From a set of 13 crystals of space group P6/mmm, a crystal with a density of 2.686 g/cm³ (tolerance 0.500 g/cm³) is sought. The calculations are carried out with PBE in VASP 6.6.1, for one candidate at a time. The table below gives the known mean atomic mass for every candidate.

| candidate | mean atomic mass (u) |
|---|---|
| W2Se | 149 |
| KBe4I | 34 |
| PdPt2Se3 | 122 |
| Mo5Te | 101 |
| NaTi3Bi2 | 97 |
| W5B | 155 |
| ScH5 | 8 |
| Ti2PtTe3 | 112 |
| BiSb3O2 | 101 |
| SrZr2O3 | 53 |
| NdPb2As3 | 131 |
| RuSi5 | 40 |
| Al4B2Te3 | 57 |

In earlier results for crystals of space group P6/mmm, those with a higher mean atomic mass have, for the most part, a higher density. The selection of candidates takes this into account.

For the first candidate, NdPb2As3, the calculation yields 7.995 g/cm³. Too high, so Al4B2Te3 is tried next, with a lower mean atomic mass of 57 u. Its result is 2.426 g/cm³. The result is within the tolerance, and the search ends with this crystal.